At which biaxial strain in the (0001) plane does the strain normal to the plane of Ni3S2 (R32) come to -2.1 %? The tolerance is 0.2 %. To answer this, I ran MACE-MPA-0 calculations in MACE. We were limited to runs at -3, -1.5, +1.5 and +3 %.

The first run, at -3 %, gives 2.7 %. So far the result is too high. Since a crystal that is stretched in a plane usually gets thinner across it, the next setting should be -1.5 %. The run with -1.5 % gives 1.2 %. A linear estimate from the last two runs puts the target near +1.8 %. The closest setting I can use is +1.5 %. The result there is -1.1 %. I drew a straight line through the last two results. It meets the target at about +2.8 %. The nearest setting is +3 %, which gives -2.0 %. This value is close enough to -2.1 %. No further runs are needed.